Question: at what biaxial strain in the (0001) plane does the volume per atom of SiC (P6_3mc) reach 10.43 Å³, within 0.02 Å³? I answered this with CHGNet 0.3.0+D3(BJ) calculations in the chgnet package. There are no runs outside -1.5, -0.75, 0, +0.75 and +1.5 %, so intermediate settings cannot be checked.

Starting at 0 % gives 10.26 Å³. The value so far is too low. Since stretching a crystal usually gives it more volume, the next setting to try is +1.5 %, which gives 10.43 Å³. That is close enough to 10.43 Å³ to be within the tolerance, so no further runs are needed.